For Si3Ge5 (P-43m), we search for the biaxial strain in the (001) plane that gives a volume per atom of 23.42 Å³ within 0.02 Å³. The runs use GFN1-xTB in tblite 0.8.0. Calculations are available only at -1, -0.5, 0, +0.5 and +1 %.

Run one uses +0.5 % and gives 23.54 Å³. Because stretching a crystal usually gives it more volume, a result that is too high points to -0.5 %. That setting gives 23.31 Å³. The last two runs suggest, by a straight line, about -0.02 %. The closest setting we can use is 0 %. It yields 23.42 Å³. The tolerance is met, and the search ends here.